# A target Young's modulus among crystals of three elements

We search 9 crystals of three elements for a Young's modulus of 103 GPa, within 6 GPa, calculating one candidate after another with PET-OMAD-S in UPET. For each candidate, the formation energy is already known from earlier calculations, as listed here.

```
candidate  structure  formation energy (eV/atom)
Cd2SeS         P-4m2                      -0.594
GeSnSe2       P4/mmm                      -0.314
ScAl2N3         P3m1                      -1.480
Al7SbAs6         R3m                      -0.371
Zr2Hf5C7        C2/m                      -0.987
Ti2Zn5Rh      I4/mmm                      -0.273
Ge2SnPb        P-4m2                       0.157
Sc2GeS4         Cccm                      -1.410
YInAu2       Heusler                      -0.735
```

We can use what is known for crystals of three elements. In earlier results, those with a higher formation energy mostly had a lower Young's modulus, so that is how we pick.

For Zr2Hf5C7, the first candidate, the Young's modulus is 375 GPa. Too high, which points to a higher formation energy. Ti2Zn5Rh, at -0.273 eV/atom, gives 106 GPa. So this crystal is the one we were looking for.